This memo describes a search among 9 crystals that contain lithium for a crystal whose band gap is 3.718 eV, within 0.200 eV. Each candidate is calculated in turn with PBE+D3(BJ) in CP2K. The calculations were performed on crystal structures previously relaxed with PBE. The known mean atomic mass of all candidates is listed below.

| candidate | structure | mean atomic mass (u) |
|---|---|---|
| Li3Sb | P6_3/mmc | 35.6 |
| Li4CuAgP2 | R3m | 32.6 |
| Li2GaInO4 | C222_1 | 32.8 |
| Na3Li3Bi2 | P-6m2 | 63.5 |
| LiAlSi2O6 | C2/c | 18.6 |
| Li3PO4 | Pmn2_1 | 14.5 |
| LiAlSiGeO6 | C2 | 23.1 |
| Li3As | P6_3/mmc | 23.9 |
| Na7LiB4O10 | P1 | 16.9 |

The selection is guided by a trend seen in earlier results for crystals that contain lithium: a higher mean atomic mass mostly comes with a smaller band gap.

First, Li3Sb is calculated, giving 0.482 eV. Since the value is too low, the next choice is Na7LiB4O10, with a lower mean atomic mass of 16.9 u. The result is 3.659 eV. This crystal meets the requirement, and the search ends here.